Problem: find the share of Sb replaced by P at which the density of Al2InBSb4 (Pmm2) reaches 4.7 g/cm³ within 0.1 g/cm³. The density is calculated with SevenNet-0 in SevenNet 0.13.0. Calculations are available only at the following settings: 0, 25, 50, 75 and 100 %.

The first run, at 75 %, gives 3.8 g/cm³. Too low. With one point the direction is undetermined, so the next run is at 100 %: 3.3 g/cm³. The linear estimate based on the last two runs is 30 %. At 25 %, the nearest setting available, the result is 4.7 g/cm³. The tolerance is met, and no further runs are needed. The search took three runs.